We want to find the biaxial strain in the (100) plane at which AlGa2As2P (I-4m2) has a minimum direct gap of 1.504 eV, to within 0.030 eV. The calculations use r2SCAN+D3(BJ) in GPAW. In this set of calculations, runs are possible at -3.6, -2.4, -1.2 and 0 % and nowhere in between.

Our first calculation is at 0 %, and it gives 1.859 eV.

We started at the edge of the range and landed too high. From here the search can only go one way, so we try −2.4 %. This gives 1.491 eV.

That is within the tolerance, so the search ends here after two runs.